Which of 12 crystals that contain silicon has a maximum zone-centre phonon frequency without LO shift of 1155.4 cm⁻¹, within 20.0 cm⁻¹? The maximum zone-centre phonon frequency without LO shift is computed one candidate at a time with MACE-MPA-0+D3(BJ) in MACE.

Candidates and their known mean atomic mass:

```
candidate  structure  mean atomic mass (u)
Si7SnC8         P3m1                  25.7
Si3SnO8         Immm                  27.6
HfTiSi2C4       P3m1                  41.3
ZrSi2GeO8       P2/m                  29.0
Si3Pb3N8         P-6                  58.4
CuSiAsS          R3m                  49.7
SiCO4          F-43m                  17.3
Mg4TiSiO8      F-43m                  21.5
Si3N4         P6_3/m                  20.0
Zn2SiSnO6         R3                  37.4
Zr2HfSiO8        I-4                  43.1
Si3Ge3N8          R3                  29.6
```

Among crystals that contain silicon, those with a higher mean atomic mass have mostly had a lower maximum zone-centre phonon frequency without LO shift in earlier results. That guides which candidate to try.

First up: Zn2SiSnO6, giving 676.8 cm⁻¹. Fell short. Next, SiCO4, whose mean atomic mass is lower at 17.3 u, gives 1308.8 cm⁻¹. Linear estimate: the target sits at a mean atomic mass near 22.2 u. Of the remaining candidates, Mg4TiSiO8 (21.5 u) is closest, giving 804.6 cm⁻¹. By a linear estimate the target needs a mean atomic mass of about 18.6 u. I ran Si3N4 (20.0 u), the nearest remaining, and got 1005.1 cm⁻¹. Short answer: no hit. If the results so far and the search rule hold, the wanted crystal should have its mean atomic mass between 17.3 u and 20.0 u, and the untried candidates all lie outside that range. Closest result: Si3N4 with 1005.1 cm⁻¹.